# Matching a target mean nearest-neighbour distance within a set of crystals of three elements

We search 12 crystals of three elements for a crystal with a mean nearest-neighbour distance of 2.660 Å, accepting deviations up to 0.020 Å. Each candidate is calculated separately with PET-OMat-S in UPET 0.3.1. The following table lists the mean atomic mass of each candidate, which is already known.

| candidate | structure | mean atomic mass (u) |
|---|---|---|
| Co2Ni5Pt | P4/mmm | 76 |
| Si6SnC | Cm | 37 |
| Hf3Ti5N8 | P2/m | 55 |
| NbRuN2 | P-6m2 | 55 |
| CuAsTe2 | P-4m2 | 98 |
| Ba3Sn2O7 | I4/mmm | 63 |
| TiAl2Co3 | P-3m1 | 46 |
| CoPd2Si6 | I4/mmm | 49 |
| LaPd2Pt3 | Cmmm | 156 |
| VWGe4 | Pmc2_1 | 88 |
| Eu2InHg | Heusler | 155 |
| Si2PbN4 | I-42d | 46 |

In earlier results for crystals of three elements, those with a higher mean atomic mass have mostly shown a larger mean nearest-neighbour distance too, and the selection of candidates relies on this. For NbRuN2, with which the search opens, the result is 2.195 Å. This is too low, so the next candidate should have a higher mean atomic mass. We choose VWGe4, whose mean atomic mass is 88 u, and obtain 2.593 Å. From the last two results on a straight line, the target lies at about 94 u in mean atomic mass. The run on CuAsTe2 (98 u) gives 2.670 Å. The crystal therefore matches the target within the tolerance and is the one the search was looking for.